For Si2N2O (Cmc2_1), the share of Si replaced by Ge is sought at which the mean nearest-neighbour distance equals 1.678 Å within a tolerance of 0.006 Å. The calculations are done with PBE in Quantum ESPRESSO. Runs are possible at 0, 25, 50, 75 and 100 %, and at no intermediate or other setting.

At 75 %, the first calculation yields 1.747 Å. This value is too high. Since a single run does not show in which direction to move, a second run is made at 100 %. It gives 1.806 Å. The straight line through the two most recent results meets the target at roughly 46 %. At 50 %, the nearest setting available, the result is 1.708 Å.

Drawing a straight line through the last two points puts the target near 35 %. The next run is therefore made at 25 %, the nearest available setting, and gives 1.692 Å. A straight line through the last two runs reaches the target at about 3 %. The nearest available setting is 0 %, which gives 1.678 Å. This lies within the tolerance of the target value, and no further runs are needed.